**Target minimum direct gap among crystals that contain aluminium**

The search covers 11 crystals that contain aluminium. Minimum direct gap is calculated successively with PBE+SOC in SIESTA until a value within 0.100 eV of 0.764 eV is found. All structures had been relaxed beforehand using PBE.

The following table lists the known mean atomic mass of each candidate.

```
candidate        mean atomic mass (u)
Al4Sb3As (Amm2)                    69
GaAlP2 (R3m)                       40
AlBN2 (P3m1)                       16
Al4Te2SeS (Pm)                     59
ScAlN2 (P3m1)                      25
Al4AsP3 (Amm2)                     34
Al3GaP4 (P-43m)                    34
AlInP2 (R3m)                       51
AlBiO3 (R3c)                       57
AlGa3O6 (Cm)                       33
Al4AsP3 (P-43m)                    34
```

The choice of the next candidate follows a trend seen in earlier results for crystals that contain aluminium: a higher mean atomic mass mostly comes with a smaller minimum direct gap.

For Al3GaP4, the first candidate, the calculation gives 1.615 eV.

Too high. Next candidate with a higher mean atomic mass: AlInP2 (51 u), result 1.595 eV.

Above target. A candidate with a higher mean atomic mass is taken: Al4Te2SeS, mean atomic mass = 59 u, giving 1.506 eV.

Since the value is above the target, Al4Sb3As (Amm2) is chosen for its higher mean atomic mass (69 u). Result: 0.326 eV.

Status: no match. Expected mean atomic mass range, from the results so far and the search rule: 59 u to 69 u. Untried candidates in that range: none. Closest result: Al4Sb3As (Amm2), with 0.326 eV.